Here the task is to pick, out of 11 crystals that contain thallium, one whose band gap is 0.775 eV, within 0.100 eV. Each candidate is run separately with r2SCAN+rVV10 in VASP 6.6.1. Before these runs, all structures were relaxed with r2SCAN. For all candidates, the mean atomic mass is known beforehand:

| candidate | mean atomic mass (u) |
|---|---|
| Tl6SiGeF14 (Cmmm) | 72.4 |
| InTlSe2 (I4/mcm) | 119.3 |
| TlS (I4/mcm) | 118.2 |
| TlBS3 (P2_1/c) | 62.3 |
| InTlS2 (I4/mcm) | 95.8 |
| TlAuTe2 (I-4m2) | 164.1 |
| InTlTe2 (I4/mcm) | 143.6 |
| ZrTl (P4/nmm) | 147.8 |
| TlSbO3 (R-3) | 74.8 |
| TlAu3S2 (C2/m) | 143.2 |
| TlHg3 (Cu3Au type) | 201.5 |

Earlier results for crystals that contain thallium show that those with a higher mean atomic mass mostly have a smaller band gap, which helps guide the choice. For InTlSe2, the first candidate, the calculation gives 1.007 eV. Since the result is above the target, I picked TlAu3S2, with a higher mean atomic mass of 143.2 u, and got 0.854 eV. This crystal matches 0.775 eV within tolerance, which ends the search.